Which of the crystals that contain antimony has the wanted density?

We look for a crystal with a density of 9.269 g/cm³, within 0.100 g/cm³. There are 11 crystals that contain antimony to choose from. Each candidate is calculated on its own, with MACE-MPA-0 in MACE. We already know the mean atomic mass of all candidates. The table gives it.

\begin{tabular}{lrr}
\hline
candidate & structure & mean atomic mass (u) \\
\hline
Ga3BiSbP & Cm & 95 \\
Sr2VSbO6 & P4/mmm & 44 \\
Al3In2Sb4As & R3m & 87 \\
AlInSbAs & P3m1 & 85 \\
Y2Pt2SbAs & R3m & 127 \\
HgSiSbN & P3m1 & 91 \\
Ga4Sb3As & Amm2 & 90 \\
NiSbSe & P2\_13 & 86 \\
AlSbO4 & P3\_121 & 35 \\
GaB3Sb3P & R3m & 62 \\
Li6BiSb & P4/mmm & 47 \\
\hline
\end{tabular}

This rule holds for crystals that contain antimony in earlier results: if the mean atomic mass is higher, the density is mostly higher too. It guides the search.

We start with Sr2VSbO6. Its density comes out as 5.602 g/cm³. Too low. We move to a higher mean atomic mass and choose Ga3BiSbP, whose mean atomic mass is 95 u. The result is 5.806 g/cm³. The result is too low, so we go to a higher mean atomic mass. The next candidate is Y2Pt2SbAs (mean atomic mass 127 u). We get 9.207 g/cm³. The search ends here, after three runs. This is the crystal we looked for.